**On the choice of share of Cu replaced by Zn that gives AlGaCu2S4 (I-42m) a desired lattice parameter a**

The question here is at which share of Cu replaced by Zn the lattice parameter a of AlGaCu2S4 (I-42m) reaches 5.365 Å, within 0.007 Å, and calculations with PBEsol in the unnamed plane-wave code are used to answer it. Only the settings 0, 6.25, 10 and 25 % are open to calculation, which means that the value in question has to be located within this fixed set.

The first run, at 6.25 %, gives 5.271 Å.

This is too low, and since a single run does not show which way to go, a second run is made at 25 %. It gives 5.370 Å.

With 5.370 Å at 25 %, the target of 5.365 Å is met, and the search ends after two runs.

Interpolating between the runs, one would reach exactly 5.365 Å at about 24.05 %.